Identification of a crystal with a specified elastic constant C11 among crystals of three elements

Which of 13 crystals of three elements has an elastic constant C11 of 259 GPa, within 10 GPa? Candidates were calculated one at a time using SevenNet-l3i5 in SevenNet 0.13.0. Values of mean nearest-neighbour distance for all candidates, taken from previous calculations, were as follows.

```
candidate              mean nearest-neighbour distance (Å)
Ta2AlRu3 (P4/mmm)                                    2.688
Fe2Co3Pt3 (P4mm)                                     2.511
ScVNi2 (P4/mmm)                                      2.573
TiTaO4 (I-4m2)                                       2.009
LiNbO3 (R-3c)                                        2.005
MgMn2Te3 (P-3m1)                                     2.915
FeCoSi4 (R-3m)                                       2.315
RuSiGe (half-Heusler)                                2.510
HfNbC2 (P-6m2)                                       2.280
InTlAs2 (P-4m2)                                      2.709
Eu2TeS (P4/mmm)                                      3.135
Pt4Bi7Sb (R3)                                        2.782
Ni2RuSi6 (I4/mmm)                                    2.358
```

The choice was guided by earlier results for crystals of three elements, among which a larger mean nearest-neighbour distance mostly went with a lower elastic constant C11.

Run one was done for Pt4Bi7Sb and gave 104 GPa.

To bring the value up, a smaller mean nearest-neighbour distance was needed. FeCoSi4, at 2.315 Å, was calculated and returned 204 GPa.

By linear estimate, the target corresponded to a mean nearest-neighbour distance of about 2.058 Å. TiTaO4 was the closest remaining match at 2.009 Å and gave 117 GPa.

The rule of thumb failed for TiTaO4, whose result moved further from the target. The mean nearest-neighbour distance was clearly not the only influence, and the search proceeded. With the result too low, the search moved to a smaller mean nearest-neighbour distance: LiNbO3 (2.005 Å), which gave 254 GPa.

This crystal matched the requirement, and the search ended after four runs.